### A crystal with a given density among crystals of space group P3m1

Which of 10 crystals of space group P3m1 has a density of 3.4 g/cm³, within 0.2 g/cm³? The density is calculated with r2SCAN+D3(BJ) in VASP 6.6.1, one candidate at a time. For all candidates, the mean atomic mass is known in advance:

\begin{tabular}{lr}
\hline
candidate & mean atomic mass (u) \\
\hline
Bi8Se3S & 161.7 \\
TiMoSe2S2 & 61.0 \\
TiPBr & 52.9 \\
ZrTaSnSe6 & 96.1 \\
Nb2W2Se7S & 94.9 \\
Ga2Tl2TeSe3 & 114.1 \\
ZnGeN2 & 41.5 \\
Al2InP3 & 43.6 \\
Al2InBP4 & 37.9 \\
Ga2In2Se3S & 79.8 \\
\hline
\end{tabular}

Earlier results hold a useful trend for crystals of space group P3m1. Their densities mostly rise with their mean atomic masses, so a higher mean atomic mass points to a higher density, and this guides the choice.

The first candidate is Nb2W2Se7S, with a density of 7.5 g/cm³.

The value exceeds the target. A crystal with a lower mean atomic mass is next, Al2InBP4 with 37.9 u, and it gives 3.3 g/cm³.

Its value matches the target of 3.4 g/cm³ within the tolerance, so this is the crystal we were looking for.